Screening crystals that contain germanium for a target Young's modulus

Here the question is which crystal among 9 crystals that contain germanium reaches a Young's modulus of 59.69 GPa, within 4.00 GPa. We calculate the Young's modulus candidate by candidate with PW91 in VASP 6.6.1. For every candidate the mean nearest-neighbour distance is known from earlier calculations, and the table below summarises these values.

```
candidate,structure,mean nearest-neighbour distance (Å)
ZrPtGe,half-Heusler,2.6913
SiGe,zinc blende,2.4310
GeTe,R3m,2.8593
GeSe,rock salt,2.8345
Ni3Ge,Cu3Au type,2.5328
SiGeO4,Cmmm,1.8252
Si7Ge8Sn,P-4m2,2.4515
HfPtGe,half-Heusler,2.6776
GeSn4C3,P-43m,2.3093
```

For crystals that contain germanium, earlier results suggest that a larger mean nearest-neighbour distance mostly goes with a lower Young's modulus. This trend helps us decide which candidate to try next.

As a first candidate we take SiGe, which gives 131.92 GPa.

The result lies above the target. Following the rule of thumb, we pick a crystal whose mean nearest-neighbour distance is larger, namely HfPtGe (2.6776 Å), and obtain 158.52 GPa.

Contrary to the rule of thumb, HfPtGe takes us further from the target. Clearly the mean nearest-neighbour distance does not decide everything, and the search goes on. Because the value is above the target, we look for a larger mean nearest-neighbour distance and take GeTe (2.8593 Å). Its result is 57.59 GPa.

The search among the crystals is complete, since this one meets the target of 59.69 GPa.